The task is to find the volume per atom at which the pressure of NaF (CsCl type) reaches -0.1 GPa, within 0.3 GPa. PBEsol calculations in the unnamed code provide the answer. The available runs cover 10.9, 11.173, 11.401 and 12.541 Å³ and no settings in between.

The search begins at 10.9 Å³, which gives 1.4 GPa. The current result is too high, and a smaller volume means a higher pressure. The search therefore tries 11.173 Å³ next and obtains 0.0 GPa. That meets the target of -0.1 GPa within the tolerance, and the search stops.